## Finding a target band gap for ZnS (R3m) by varying the strain along [0001] under uniaxial stress

Here we search for the strain along [0001] under uniaxial stress that gives ZnS (R3m) a band gap of 1.981 eV, with a tolerance of 0.005 eV, by running PBEsol calculations in Quantum ESPRESSO. Runs are available at -1, 0, +1 and +2 % and at no other settings.

Our starting point is 0 %, which gives 2.092 eV. Since the value is too high and one run gives no direction, we probe at +1 %. This gives 2.041 eV. A straight line through the last two runs reaches the target at about +2.2 %. The nearest available setting is +2 %, which gives 1.983 eV. That is within the tolerance, and no further runs are needed.